The mean nearest-neighbour distance of RbCd4As3 (R-3m) is to be brought to 2.836 Å, within 0.001 Å, by choosing the biaxial strain in the (0001) plane. Calculations use PBE in VASP. Only the settings -1, 0, +1 and +2 % are available for calculation.

Run 1 is at 0 % and gives 2.826 Å. The search has so far given a value that is too low. We used the fact that stretching a crystal usually moves its atoms apart to choose the next setting. That setting is +2 %. The result is 2.836 Å. The deviation from 2.836 Å is within the tolerance. In total, the search took two runs.